This entry documents a search for the pressure at which GaInN2 (P4/mmm) attains a density of 8.411 g/cm³ (tolerance 0.030 g/cm³), using PBEsol+D3(BJ) in GPAW. Calculations are available only at the following settings: 0, 5, 10 and 20 GPa.

Starting at 0 GPa, the value obtained is 8.072 g/cm³. As pressure raises the density, and the value obtained so far was too low, the search continued with 10 GPa. The result was 8.422 g/cm³. The target is reached at 10 GPa, where the result is 8.422 g/cm³, after two runs. An interpolation between the runs places the exact value of 8.411 g/cm³ near 9.69 GPa.